Among 8 crystals of space group P-43m that contain phosphorus, one with a maximum zone-centre phonon frequency without LO shift of 302.78 cm⁻¹, within 5.00 cm⁻¹, is sought. Calculations use PBEsol in GPAW, one candidate per run.

The candidates and their known mean atomic mass values are as follows.

| candidate | mean atomic mass (u) |
|---|---|
| Al4As3P | 45.46 |
| Al3InP4 | 39.96 |
| In4SbP3 | 84.25 |
| Ga4As3P | 66.83 |
| Mg3Sb2P4 | 48.93 |
| Al4Sb3P | 63.02 |
| In4Sb3P | 106.94 |
| Al4AsP3 | 34.47 |

For crystals of space group P-43m that contain phosphorus, earlier results show that those with a higher mean atomic mass mostly have a lower maximum zone-centre phonon frequency without LO shift. The next candidate is chosen on this basis.

Candidate 1: Al4Sb3P. Result: 364.48 cm⁻¹. The result is above the target, so the next candidate has a higher mean atomic mass: In4SbP3, at 84.25 u. It gives 299.65 cm⁻¹. The target of 302.78 cm⁻¹ is met by this crystal, and the search stops here.